This memo tracks a search: for HfTiO4 (P-42_1m), what biaxial strain in the (001) plane brings the in-plane stress to 3.4 GPa within 0.6 GPa? Each run uses MS2 in VASP 6.6.1. The settings available for runs are -1.6, -0.8, +0.8 and +1.6 %, and only those.

We start at −1.6 % and get −6.7 GPa. So far the result is too low. We know that more stretching needs more tensile stress, so that points to +0.8 % as the next setting. It gives 3.0 GPa. The search ends here, since this is within the tolerance. Total: two runs.